Using PBEsol in Quantum ESPRESSO, we look for the biaxial strain in the (001) plane that brings the density of BaSrBi (I4/mmm) to 6.155 g/cm³, within 0.020 g/cm³. Now, runs can be done at -2, -1, 0, +1 and +2 %, but not at any other setting.

Our opening run at 0 % yields 6.058 g/cm³.

What we have so far is too low. Physics helps here: stretching a crystal usually lowers its density. Following that, the next setting is -2 %, and it gives 6.246 g/cm³.

Following a straight line through the last two results lands us near -1.0 %. Running at the closest setting, -1 %, we get 6.147 g/cm³.

So we have hit the target of 6.155 g/cm³ within the tolerance, and it took three runs in total.